Question: for which biaxial strain in the (11-20) plane is the band gap of NaAg2IBr2 (P3m1) equal to 1.14 eV, within 0.01 eV? I settle it with calculations at the PBEsol level in VASP 6.6.1. For the calculations, I am limited to 0, +1, +2 and +3 %.

A first run at 0 % yields 1.24 eV. Starting from the extreme setting gave a value that is too high, so I move inward to +1 %. The result is 1.19 eV. A straight line through the last two runs reaches the target at about +2.0 %. The nearest available setting is +2 %, which gives 1.14 eV. This is within the tolerance, so the search ends here after three runs.